Let us find, among 10 crystals that contain sulfur, one whose density is 5.39 g/cm³ within 0.10 g/cm³. We calculate the candidates one by one with PET-OMat-S in UPET. The table below gives the mean atomic mass of each candidate, which is known beforehand.

| candidate | structure | mean atomic mass (u) |
|---|---|---|
| Na2Bi2TeS3 | Cm | 86 |
| Y4BiSbS3 | P-6m2 | 87 |
| Zr2S | P6_3/mmc | 72 |
| AlInCdTe2S2 | C2 | 82 |
| Na5InSe2S2 | P2_1 | 45 |
| MgZnSeS | Pmm2 | 50 |
| Co2CuS4 | spinel | 44 |
| HfAg2PbS4 | C2/m | 91 |
| HfSiS | P4/nmm | 80 |
| HfZnCu2S4 | I-4 | 62 |

Earlier results for crystals that contain sulfur show that those with a higher mean atomic mass mostly have a higher density. We use this to guide the choice.

We start with AlInCdTe2S2, which gives 4.47 g/cm³.

This is too low, so a crystal with a higher mean atomic mass is chosen next: HfAg2PbS4, with a mean atomic mass of 91 u. It gives 6.49 g/cm³.

A straight line through the last two results puts the target at a mean atomic mass of about 86 u. Of the remaining candidates, Na2Bi2TeS3 comes nearest (86 u), and it gives 5.33 g/cm³.

This crystal meets the target, and we have found it after three runs.